I want to find, among 9 crystals that contain nickel, one with a density of 4.237 g/cm³ within 0.050 g/cm³. Each candidate is calculated separately with PET-OMat-S in UPET.

Known in advance is the mean atomic mass of each candidate, as follows.

| candidate | mean atomic mass (u) |
|---|---|
| Ni4CuPdSn2 (R-3m) | 80.27 |
| Mn2FeCoNi12 (I4/mmm) | 58.06 |
| NiPtSiGe (P2_1) | 88.62 |
| Mg3NiO4 (Pm-3m) | 24.45 |
| Ni3Ag3Mo2 (Pm) | 86.45 |
| Al4NiPt2Ru (Cmmm) | 82.23 |
| NiPd3Pt4Si8 (Pm) | 86.43 |
| Co4NiCu2Ru (P2/m) | 65.32 |
| HfNiSiGe (Pm) | 84.47 |

In earlier results for crystals that contain nickel, the density is mostly higher when the mean atomic mass is higher. This tells me which candidate to try.

The first candidate is Ni3Ag3Mo2. Its density is 9.839 g/cm³.

To bring the value down I need a lower mean atomic mass, so I calculate Mg3NiO4 (24.45 u) and find 4.241 g/cm³.

This is the crystal I was looking for, found after two runs.